Searching crystals that contain palladium for a wanted density

The task: among 9 crystals that contain palladium, find a crystal with a density of 6.876 g/cm³, within 0.100 g/cm³. GPAW 26.7.0 with PBE calculates one candidate after another. The following table shows the mean atomic mass, known in advance for every candidate.

```json
[
  {"candidate": "K2PdCl6", "structure": "Fm-3m", "mean atomic mass (u)": 44.15},
  {"candidate": "LiGa6Pd", "structure": "P4/mmm", "mean atomic mass (u)": 66.46},
  {"candidate": "Ni3Pd3Si2Ge", "structure": "P-6", "mean atomic mass (u)": 69.35},
  {"candidate": "SrZnPdSi2", "structure": "I-4m2", "mean atomic mass (u)": 63.12},
  {"candidate": "La2Al4Ag3Pd3", "structure": "Amm2", "mean atomic mass (u)": 85.72},
  {"candidate": "BaPdO2", "structure": "P4/mmm", "mean atomic mass (u)": 68.94},
  {"candidate": "ScZrPd4", "structure": "F-43m", "mean atomic mass (u)": 93.64},
  {"candidate": "PdTe2", "structure": "Pa-3", "mean atomic mass (u)": 120.54},
  {"candidate": "CoCuPd", "structure": "P3m1", "mean atomic mass (u)": 76.30}
]
```

The choice follows a trend from earlier results for crystals that contain palladium: those with a higher mean atomic mass mostly have a higher density.

A first calculation for LiGa6Pd yields 5.814 g/cm³.

This is too low, so the next candidate has a higher mean atomic mass: CoCuPd, with 76.30 u. It gives 9.747 g/cm³.

From a straight line through the last two results, the target corresponds to a mean atomic mass of about 69.12 u. Of the crystals left, BaPdO2 (68.94 u) fits best and returns 6.945 g/cm³.

So the search ends here, with the crystal it looks for.